# InCuSn2O6 (R3): the strain along [11-20] under uniaxial stress that gives a chosen volume per atom

At which strain along [11-20] under uniaxial stress does the volume per atom of InCuSn2O6 (R3) come to 12.762 Å³? The tolerance is 0.007 Å³. Runs are done with MACE-MPA-0 in MACE. Calculations can be done for -2, -1, 0, +1 and +2 % and for no other settings.

Starting point: 0 %. Result: 12.793 Å³. Current value: too high. Since stretching a crystal usually gives it more volume, the search moves toward -2 %. The run at -2 % gives 12.726 Å³. Drawing a straight line through the two latest runs points to about -0.9 %. So the next run is at -1 %, which gives 12.759 Å³. The target was 12.762 Å³. This result is within the tolerance. No further runs are needed.